**The maximum zone-centre phonon frequency without LO shift of crystals that contain silicon and the search for a wanted value**

This section searches 9 crystals that contain silicon for one with a maximum zone-centre phonon frequency without LO shift of 356.1 cm⁻¹, to within 20.0 cm⁻¹. Candidates are calculated one at a time with GFN1-xTB in tblite.

Each candidate's mean atomic mass is known from the outset and is listed below.

| candidate | structure | mean atomic mass (u) |
|---|---|---|
| Si4GeSn | P3m1 | 50.61 |
| HfSi4GeN8 | Pm | 33.97 |
| Si5GeSn2 | Pm | 56.31 |
| Si2Ge3Sn | Cc | 65.46 |
| Si2Ge3C5 | Cm | 33.41 |
| Si5CN8 | R-3m | 18.89 |
| TiSi5N8 | I-4 | 21.45 |
| Si2Sn | Imm2 | 58.29 |
| Si3Ge | P3m1 | 39.22 |

Earlier results suggest a useful rule for crystals that contain silicon: where the mean atomic mass is higher, the maximum zone-centre phonon frequency without LO shift is mostly lower. The search followed this rule in choosing candidates.

The search begins with HfSi4GeN8, for which the calculation gives 984.4 cm⁻¹. This is too high, so a crystal with a higher mean atomic mass is tried next: Si2Sn, whose mean atomic mass is 58.29 u. It gives 477.6 cm⁻¹. A linear estimate from the two most recent results places the target near a mean atomic mass of 64.12 u. Among the crystals left, Si2Ge3Sn, with 65.46 u, is closest and yields 349.9 cm⁻¹. This crystal therefore meets the target of 356.1 cm⁻¹, and no further candidates need to be examined.